Looking among crystals that contain carbon for one with a given volume per atom

Here 13 crystals that contain carbon are screened for a volume per atom of 12.03 Å³, with a tolerance of 0.40 Å³, by calculating one candidate after the other with PBE in VASP 6.6.1. Below are the candidates together with their mean atomic mass, which is known already.

```
candidate,mean atomic mass (u)
Sn2C (Pn-3m),83.14
SmNiC2 (Amm2),58.27
P3C (Im-3m),26.23
Cd3C (Pmmn),87.31
Mg2C (I4/mmm),20.21
ZrC3 (Fm-3m),31.81
Ti2C5 (C2/m),22.26
Al3C (P6_3/mmc),23.24
Sn2C3 (Pn-3m),54.69
Y2WC6 (Fm-3m),48.19
VCrC2 (P6/mmm),31.74
SiCN (Pnma),18.03
Ti4C (P6/mmm),40.70
```

In earlier results for crystals that contain carbon, those with a higher mean atomic mass have mostly had a larger volume per atom as well, and this guides the choice here.

Sn2C was calculated first and gives a volume per atom of 22.10 Å³.

That is too high, so the next candidate should have a mean atomic mass that is lower: P3C, with 26.23 u. It gives 11.90 Å³.

Since this meets the target value 12.03 Å³, the search is finished.